In this exercise I search 10 crystals that contain copper for a Debye temperature of 275.68 K, within 7.00 K, calculating one candidate at a time with SevenNet-0 in SevenNet.

Here is the mean nearest-neighbour distance of each candidate, as known from previous calculations.

| candidate | mean nearest-neighbour distance (Å) |
|---|---|
| HfTiCu3 (P2_1/m) | 2.6091 |
| NiCu7Ag2Pt2 (Pmmm) | 2.5964 |
| NiCu2Ag (P4mm) | 2.5364 |
| Hf2CoCu (P4/mmm) | 2.7605 |
| La2Cu2PbO6 (I4/mmm) | 2.1435 |
| Co4Cu (Cm) | 2.4597 |
| Co3Cu3Sn2 (Pmm2) | 2.5768 |
| LaScCu2O4 (C2/m) | 1.9360 |
| CuBiTe2 (R-3m) | 2.9277 |
| Co2Ni3Cu3 (P4mm) | 2.4780 |

For crystals that contain copper, a larger mean nearest-neighbour distance has mostly gone with a lower Debye temperature in earlier results, and this guides my choice.

I start with Co3Cu3Sn2. The calculation gives 255.44 K. Too low. The next candidate should have a smaller mean nearest-neighbour distance, so I pick Co2Ni3Cu3 (2.4780 Å), which gives 353.56 K. The last two results, joined by a straight line, point to a mean nearest-neighbour distance of about 2.5564 Å. I pick NiCu2Ag, the nearest remaining candidate with 2.5364 Å, which gives 257.21 K. After three runs, I have not found the crystal I am looking for. The results so far and the rule that guided the search put its mean nearest-neighbour distance between 2.4780 Å and 2.5364 Å, but none of the candidates I have not yet tried falls in that range. The closest result was for NiCu2Ag, at 257.21 K.